# Memo: biaxial strain in the (001) plane needed to reach a target minimum direct gap for HfO2 (P4_2/nmc)

The task is to locate the biaxial strain in the (001) plane at which HfO2 (P4_2/nmc) reaches a minimum direct gap of 6.44 eV, with a tolerance of 0.03 eV. Calculations were done with G0W0@LDA in ABINIT. Relaxation of the crystal structures had been carried out with PBEsol beforehand. Runs are available only at 0, +1, +2 and +3 %.

A first calculation at 0 % returns 6.60 eV.

The first run used the setting at one end of the range, and its value came out too high. Only settings on one side remain, so +1 % is next. It gives 6.45 eV. Result within tolerance: +1 %, giving 6.45 eV. Runs made: two runs.